Using mBJ in VASP, we searched among 11 crystals that contain selenium for one whose band gap is 3.26 eV, allowing a deviation of 0.10 eV, and calculated the candidates one by one. We took the crystal structures as relaxed earlier with PBE. The table below gives the mean atomic mass of each candidate, which was known before the search began.

<table>
<tr><th>candidate</th><th>structure</th><th>mean atomic mass (u)</th></tr>
<tr><td>SiSnSe4</td><td>Fmm2</td><td>77.11</td></tr>
<tr><td>Mg2Zn3SeS4</td><td>R3m</td><td>45.20</td></tr>
<tr><td>Mg2Hg3SeS4</td><td>R3m</td><td>85.76</td></tr>
<tr><td>Ag3AsSe3</td><td>R3c</td><td>90.78</td></tr>
<tr><td>Cd3TeSeS</td><td>Cm</td><td>95.98</td></tr>
<tr><td>K2Na3Ag3Se4</td><td>Cm</td><td>65.56</td></tr>
<tr><td>Cd2Hg2TeSeS2</td><td>Pm</td><td>112.09</td></tr>
<tr><td>Mg2Zn5SeS6</td><td>R3m</td><td>46.20</td></tr>
<tr><td>ZnCd3Se4</td><td>P-43m</td><td>89.81</td></tr>
<tr><td>SnPb3Se2S2</td><td>Cmmm</td><td>120.30</td></tr>
<tr><td>GaAuGeSe4</td><td>I-4</td><td>93.60</td></tr>
</table>

The selection was guided by the trend seen earlier for crystals that contain selenium, in which a higher mean atomic mass mostly comes with a smaller band gap. Our starting point was ZnCd3Se4, for which the calculation gave 2.00 eV. As that fell short of the target, Mg2Zn5SeS6 followed, a crystal with a lower mean atomic mass (46.20 u), and it gave 3.29 eV. With this result the sought crystal had been found, and no further candidates were examined.